# AuBr (P4_2/ncm): biaxial strain in the (001) plane required for a target minimum direct gap

The biaxial strain in the (001) plane is sought at which AuBr (P4_2/ncm) has a minimum direct gap of 2.222 eV, within 0.010 eV, using calculations with HSE06 in PySCF. Structural relaxation had been carried out separately, with PBE+D3(BJ). Runs could be performed at -2.4, -1.2, 0, +1.2 and +2.4 % and at no other settings.

Starting at -1.2 %, the result is 2.149 eV. The value falls short of the target, and the way to go is not yet known. A run at -2.4 % gives 2.079 eV.

By a linear estimate from the last two runs, the target lies at about +0.1 %. The nearest setting, 0 %, yields 2.218 eV. The search thus ends after three runs, the target of 2.222 eV being met within the tolerance.

The table below summarizes every run, arranged in the sequence in which it was performed.

```
strain (%)  minimum direct gap (eV)
-1.2                          2.149
-2.4                          2.079
0                             2.218
```